### Setting the maximum zone-centre phonon frequency without LO shift of CuAgCl2 (P3m1) by adjusting the biaxial strain in the (0001) plane

Using tblite 0.8.0 at the GFN1-xTB level, I search for the biaxial strain in the (0001) plane that brings the maximum zone-centre phonon frequency without LO shift of CuAgCl2 (P3m1) to 253 cm⁻¹, with a tolerance of 1 cm⁻¹. The settings available to me were 0, +1.2, +2.4 and +3.6 %, and I have no results in between.

I start at 0 % and obtain 261 cm⁻¹. My first result, obtained at one limit of the settings, exceeded the target. With only one direction left to explore, I ran +1.2 % next and obtained 257 cm⁻¹. A linear estimate from the last two points gives about +2.4 %. I therefore run at +2.4 %, the nearest available setting, and get 253 cm⁻¹. The result agrees with 253 cm⁻¹ within the tolerance, which concluded the search. In total I made three runs.